We search 10 bismuth-doped crystals for a change in volume per atom of 1.32 %, allowing 0.10 %. One candidate at a time is calculated with PBEsol in GPAW.

Table: distance to the site's neighbours for each candidate, taken from earlier calculations.

| candidate | crystal structure | defect | mean distance to neighbours (Å) |
|---|---|---|---|
| Si5Ge3 | Pmm2 | Bi-doped, +1.5% biaxial strain in the (001) plane, cell of 32 atoms | 2.657 |
| CdCuGe | Ima2 | Bi-doped, cell of 24 atoms | 2.816 |
| SiC | P6_3mc | Bi-doped, cell of 48 atoms | 2.140 |
| Ga3AlAs4 | P3m1 | Bi-doped, cell of 32 atoms | 2.629 |
| Ge7Sn | R3m | Bi-doped, cell of 32 atoms | 2.711 |
| SiSnC2 | P3m1 | Bi-doped, cell of 36 atoms | 2.224 |
| CdPbSeS | R3m | Bi-doped, cell of 28 atoms | 2.908 |
| AlAgTe2 | R-3m | Bi-doped, cell of 28 atoms | 2.927 |
| FeCu2SnS4 | Fmm2 | Bi-doped, cell of 32 atoms | 2.653 |
| Si5GeN8 | Pm | Bi-doped, cell of 28 atoms | 2.119 |

The choice of candidate rests on a trend from earlier results for bismuth-doped crystals. Those with a larger distance to the site's neighbours mostly show a smaller change in volume per atom.

We start with Bi-doped Si5GeN8 and obtain 4.79 %.

The value exceeds the target. A crystal with a larger distance to the site's neighbours is next, Bi-doped CdPbSeS with 2.908 Å, and it gives -0.05 %.

A straight line through the last two results puts the target at a distance to the site's neighbours of about 2.685 Å. Of the remaining candidates, Bi-doped Ge7Sn comes nearest, at 2.711 Å, and gives 1.36 %.

This crystal is the one sought, and the search ends.